Solving for biaxial strain in the (001) plane: the mean nearest-neighbour distance of BaSrTi2O6 (P4mm)

Which biaxial strain in the (001) plane yields a mean nearest-neighbour distance of 2.0554 Å (within 0.0020 Å) for BaSrTi2O6 (P4mm)? We answer with PBE calculations in Quantum ESPRESSO 7.5. The set of possible settings consists of -1.6, -0.8, 0, +0.8 and +1.6 % and nothing in between.

The first run, at 0 %, gives 2.0807 Å.

We know that stretching a crystal usually moves its atoms apart. With the current value too high, this points to -1.6 %, which yields 2.0563 Å. That is close enough to the target 2.0554 Å, and the search ends. It takes two runs in total.